To settle which strain along [010] under uniaxial stress yields a mean nearest-neighbour distance of 2.4976 Å for Co2Rh (C2/m), within 0.0005 Å, a series of PET-OMat-S calculations was run in UPET. Runs are available at -3, -2, -1 and 0 % and at no other settings.

At -3 %, the opening run comes out at 2.4887 Å.
So far the result is too low. Physics offers a guide here: stretching a crystal usually moves its atoms apart. Following that hint, the next run uses -1 % and yields 2.4977 Å.
This settles the question: at -1 % the value comes to 2.4977 Å, within range of 2.4976 Å, and it took two runs to get there.
An interpolation between the runs puts the point of exactly 2.4976 Å at roughly -1.02 %.